Finding the share of Mg replaced by Zn that gives Mg2TeS (P3m1) a target density

At which share of Mg replaced by Zn does the density of Mg2TeS (P3m1) come to 3.749 g/cm³, within 0.100 g/cm³? Calculations with vdW-DF-C09 in SIESTA 5.4.2 answer this. No values are stored for settings other than 0, 33.3, 66.7, 83.3 and 100 %.

The search opens with a run at 66.7 %, which gives 4.391 g/cm³.

At this point the value is too high. To find out which way to go, a run at 0 % is added, and it gives 3.091 g/cm³.

Following a straight line through the last two points, the target should be reached near 34 %. At 33.3 %, the closest available setting, the result is 3.711 g/cm³.

That result is close enough to 3.749 g/cm³, and the search stops after three runs.

For reference, the runs described above appear in the following table in the sequence in which they were performed.

| share replaced (%) | density (g/cm³) |
|---|---|
| 66.7 | 4.391 |
| 0 | 3.091 |
| 33.3 | 3.711 |